## Finding the right minimum direct gap among crystals of space group I-4m2 that contain phosphorus

To find which of 8 crystals of space group I-4m2 that contain phosphorus reached a minimum direct gap of 1.68 eV, within 0.05 eV, candidates were calculated singly with PBEsol+D3 in SIESTA.

The known mean atomic mass of the candidates is shown in the following table.

```
candidate  mean atomic mass (u)
Al2InAsP2                  50.9
Ga3As2P                    65.0
Ga3SbP2                    65.5
GaIn2P3                    65.4
Al3As2P                    43.6
Ga3In2P5                   59.4
Ga3AsP2                    57.7
Ga3P2N                     47.5
```

Earlier results for crystals of space group I-4m2 that contain phosphorus showed that those with a higher mean atomic mass mostly had a smaller minimum direct gap, and this guided the choice. The calculation for Ga3As2P, the first candidate, gave 0.96 eV. That was too low, so the next candidate had a lower mean atomic mass: Al2InAsP2, with 50.9 u. It gave 1.71 eV. This crystal met the target, and the search ended there.